The search covers 14 crystals that contain molybdenum, with a target formation energy of 0.386 eV/atom and a tolerance of 0.090 eV/atom. Calculations are made with WC in SIESTA 5.4.2, one candidate at a time.

For each candidate, the mean nearest-neighbour distance from previous calculations is shown in the table below.

```
candidate           mean nearest-neighbour distance (Å)
TaMo2N3 (P-62m)                                  2.1861
NiRu2Mo (P2/m)                                   2.5363
WMoO6 (P4mm)                                     1.8254
BaMoO4 (I4_1/a)                                  1.9395
WMoS6 (P4mm)                                     2.2149
TiMoN (Imma)                                     2.0395
ZrRuMo4N6 (P3m1)                                 2.1530
HfTiMoSi6 (P2)                                   2.5551
ZrTiMoSi6 (P2)                                   2.5585
NbMo3N4 (Pm-3m)                                  2.1695
AgMo3 (Cu3Au type)                               2.8015
VMoN (Imma)                                      2.0128
TaNbMo2 (P2/m)                                   2.7500
Zr2Nb2MoN5 (R3m)                                 2.2099
```

The choice is guided by a trend seen in earlier results for crystals that contain molybdenum: the mean nearest-neighbour distance and the formation energy mostly rise together.

A formation energy of -2.751 eV/atom is obtained for BaMoO4, the first candidate. The result is too low. AgMo3, whose mean nearest-neighbour distance is larger at 2.8015 Å, follows and gives 0.398 eV/atom. This crystal is therefore the one that was sought, and the search ends.